This search looks for the strain along [0001] under uniaxial stress that brings the volume per atom of Li3Ag3AsP (P3m1) to 16.436 Å³ within 0.009 Å³, using UPET with PET-OMAD-S. The settings available for a run are -0.5, 0, +0.5 and +1 %, and nothing in between.

Running at 0 % first, we obtain 16.311 Å³. The current result is too low. It is known that stretching a crystal usually gives it more volume, so the search continues with +1 %. This gives 16.439 Å³. The result falls within the tolerance, which completes the search.